Among 10 crystals of space group Cmcm, we look for a crystal whose density equals 7.42 g/cm³ within 0.20 g/cm³. Each candidate is calculated in turn with PBE in the unnamed plane-wave code.

The following table gives the mean atomic mass of each candidate, available before the search.

```
candidate  mean atomic mass (u)
As                           75
La2SnO5                      60
AlWB                         74
Cr                           52
P                            31
SeO                          47
MgNb2O4                      39
MgBeS3                       26
In2SiS5                      52
AlCrB                        30
```

In earlier results for crystals of space group Cmcm, the density is mostly higher where the mean atomic mass is higher. This guides which candidate we examine next.

A first calculation for AlWB gives 10.47 g/cm³. This is too high, so we turn to a crystal with a lower mean atomic mass: Cr, with 52 u, gives 7.30 g/cm³. The result identifies this crystal as the one sought.